**A scan over the biaxial strain in the (001) plane to reach a wanted in-plane stress for Ge2SiN4 (I-42d)**

Using Quantum ESPRESSO 7.5 with PBEsol, we search for the biaxial strain in the (001) plane at which Ge2SiN4 (I-42d) has an in-plane stress of 2.549 GPa, to within 0.600 GPa. Runs can be done at -2, -1, +1 and +2 %, but not at any setting in between or beyond.

Our starting point is +2 %, which gives 5.822 GPa.

The current result is too high. Given that more stretching needs more tensile stress, the setting +1 % is the sensible next step, and it yields 2.892 GPa. That meets the target of 2.549 GPa. The search is complete after two runs.